The question addressed here is the biaxial strain in the (001) plane needed for the mean nearest-neighbour distance of Cd2TeS (P-4m2) to reach 2.622 Å within 0.001 Å. It is answered by PBEsol calculations run in GPAW. Calculations are available only at -0.75, 0, +0.75 and +1.5 %.

The first run, at -0.75 %, gives 2.608 Å. It is known that stretching a crystal usually moves its atoms apart. Given a result that is too low, the search continued with +0.75 %, which gave 2.617 Å. From a linear estimate through the last two points, the target lies at about +1.58 %. The next run therefore uses +1.5 % and gives 2.621 Å. With this result inside the tolerance, the search is complete.